## Search among crystals that contain lanthanum for a specified density

Target: a density of 9.25 g/cm³, within 0.20 g/cm³, among 12 crystals that contain lanthanum. Each candidate is calculated in turn with PBEsol in VASP 6.6.1.

The mean atomic mass of every candidate is already known and is listed below.

\begin{tabular}{lrr}
\hline
candidate & structure & mean atomic mass (u) \\
\hline
La4AgAu3Sb8 & P-42m & 139.3 \\
LaAl2Cu3 & Cmmm & 63.9 \\
LaTl & CsCl type & 171.6 \\
LaSi2 & I4\_1/amd & 65.0 \\
LaTl3 & Cu3Au type & 188.0 \\
LaSb & rock salt & 130.3 \\
SrLaF5 & P4/mmm & 45.9 \\
LaAl2Si2 & P-3m1 & 49.8 \\
La2MgAl3 & R-3m & 63.8 \\
LaMg & CsCl type & 81.6 \\
LaBi & P4/mmm & 173.9 \\
La3Te4 & I-43d & 132.4 \\
\hline
\end{tabular}

Earlier results for crystals that contain lanthanum show that those with a higher mean atomic mass mostly have a higher density. This guides the choice of candidates.

A first calculation for LaAl2Si2 returns 3.89 g/cm³.

The value is below target. A higher mean atomic mass should help, so LaTl (mean atomic mass 171.6 u) was run next and gives 9.50 g/cm³.

The value is above target. A lower mean atomic mass should help, so La3Te4 (mean atomic mass 132.4 u) was run next and gives 7.13 g/cm³.

Since the result falls short, La4AgAu3Sb8 is chosen for its higher mean atomic mass of 139.3 u. Result: 9.13 g/cm³.

The crystal meets the requirement, so no further candidates are checked. Total: four runs.